Search among 12 crystals of space group P-6m2 that contain ruthenium for a density of 9.83 g/cm³, tolerance 0.20 g/cm³. Each candidate run separately with PBE in VASP. Candidates and their mean atomic mass, known in advance:

```
candidate   mean atomic mass (u)
Ni5CuRu                       65
NiIrRu2                      113
Ru4SiPb                      107
CdAu2Ru2Ge                   130
Co5Ru3                        75
Ni2Ru2SiGe                    70
Co3Ru                         69
NiRu11                        98
RuMoN2                        56
Al3Cu3Ru2                     59
Ru7Si4                        75
Co3Ru3WMo                     95
```

Among crystals of space group P-6m2 that contain ruthenium, earlier results link a higher mean atomic mass to a higher density in most cases. The choice follows this. First calculation, RuMoN2: 9.11 g/cm³. Under target, so higher mean atomic mass next. Candidate Ni5CuRu, mean atomic mass 65 u. Result: 9.35 g/cm³. This is below the target, so a crystal with a higher mean atomic mass is next: Co3Ru, with 69 u. It gives 9.82 g/cm³. This is the one. We stop here.